## Protocol: selecting one of the crystals that contain tantalum by its maximum zone-centre phonon frequency without LO shift

I want to find, among 15 crystals that contain tantalum, one with a maximum zone-centre phonon frequency without LO shift of 403.39 cm⁻¹, within 20.00 cm⁻¹. I compute the candidates one after another with PET-OMAD-S in UPET. The table lists the known mean atomic mass of each candidate.

```
candidate  structure  mean atomic mass (u)
HfTa2C3         Immm                 96.07
TiTaCN        P4/mmm                 63.71
TaP           I4_1md                105.96
TaSi7C8         P3m1                 29.60
Ta2NbN3          P-6                 82.80
TaInO4          P2/c                 59.96
TaW3N4          Amm2                 98.56
Hf2TaC2N        P3m1                 95.99
TaW2Mo        P4/mmm                161.15
TaPd          P4/mmm                143.69
ZrTa2           Fmmm                151.04
Ta3WMo2         Amm2                153.10
Hf2TaVSi4       Pmmm                 87.65
TaW2Mo          Pmmm                161.15
TaPtSi2       Pmn2_1                108.05
```

Among crystals that contain tantalum, a higher mean atomic mass has mostly gone with a lower maximum zone-centre phonon frequency without LO shift in earlier results. I let this guide my choice.

1. My first calculation is for TiTaCN. It gives 637.57 cm⁻¹.
2. With the result above the target, I go to a higher mean atomic mass and calculate TaP (105.96 u). It gives 394.15 cm⁻¹.

This crystal is the one I was looking for, so the search ends here.